# Selecting from crystals of three elements by Young's modulus

Of 11 crystals of three elements, which reaches a Young's modulus of 77 GPa (tolerance 7 GPa)? Each candidate is calculated in turn with MACE-MPA-0 in MACE.

Earlier calculations give the following mean nearest-neighbour distance for the candidates.

```
candidate          mean nearest-neighbour distance (Å)
TaMnP2 (P-3m1)                                   2.373
Ti3Fe3Sn2 (P-6m2)                                2.631
PdPtAs4 (P-1)                                    2.453
HfSn3Te8 (R-3m)                                  2.939
TaRuO4 (Cmmm)                                    2.014
Ti2FePt3 (R-3m)                                  2.633
InPbO2 (P4/mmm)                                  2.564
Mg3CuO4 (Pm-3m)                                  2.125
YSbO4 (I4_1/amd)                                 1.971
Mg3SnSe4 (Pm-3m)                                 2.842
MgGa2N2 (R-3m)                                   2.084
```

The choice of candidate relies on earlier results for crystals of three elements, in which a larger mean nearest-neighbour distance mostly came with a lower Young's modulus.

1. The first candidate, TaMnP2, gives 215 GPa.
2. Since the value is above the target, HfSn3Te8 follows, with its larger mean nearest-neighbour distance of 2.939 Å. It gives 27 GPa.
3. From a linear estimate the target lies at a mean nearest-neighbour distance of about 2.788 Å. Mg3SnSe4, with 2.842 Å, comes nearest of those left and gives 72 GPa.

This crystal meets the target within tolerance, found after three runs. End of search.